## Finding the biaxial strain in the (001) plane at which La2ZnAgSb4 (P-4m2) has the mean nearest-neighbour distance we want

Which biaxial strain in the (001) plane brings the mean nearest-neighbour distance of La2ZnAgSb4 (P-4m2) to 3.023 Å? We accept anything within 0.002 Å. To find out, we run r2SCAN in VASP. Nothing between the listed points is computed. The available settings are -3, -2, -1 and 0 %.

The search begins at 0 %, which gives 3.038 Å. The value came out too high. What we know is that stretching a crystal usually moves its atoms apart. So −2 % is the sensible next step. It gives 3.007 Å.

The last two runs define a straight line. That line reaches the target around −1.0 %. So we go to −1 %, which gives 3.022 Å. That meets the target. At −1 % the value is 3.022 Å. It took three runs.